For AlP (zinc blende), the minimum direct gap depends on the thickness of a film with (110) faces. The aim is a minimum direct gap of 2.52 eV, within 0.04 eV. We calculate it with PBE in CP2K. Runs are possible at 3.9, 7.8, 11.7 and 15.6 Å, and at no other setting.

We begin at 11.7 Å. The result is 1.72 eV.

The result lies too low. A single run cannot tell us the direction. A second run at 7.8 Å gives 1.82 eV.

Progress was made, but not enough. Moving further, to 3.9 Å, we obtain 2.49 eV.

The result is close enough to 2.52 eV. The search is complete after three runs.